On the pressure required for a given density of YSe (rock salt)

The aim is to find the pressure at which the density of YSe (rock salt) equals 6.25 g/cm³, within a tolerance of 0.01 g/cm³. The calculations use PBEsol in VASP. The set of settings at which calculations were possible is limited to 0, 1.5, 3 and 4.5 GPa.

The search begins at 0 GPa, where the value obtained is 6.05 g/cm³.
At this stage the result is too low. It is known that pressure raises the density, and the search therefore moves to 1.5 GPa. This setting gives 6.15 g/cm³.
Drawing a straight line through the two most recent results suggests about 3.0 GPa. The run is therefore made at 3 GPa, the nearest available setting, and yields 6.25 g/cm³.
The target is thus reached within the tolerance, and the search ends here.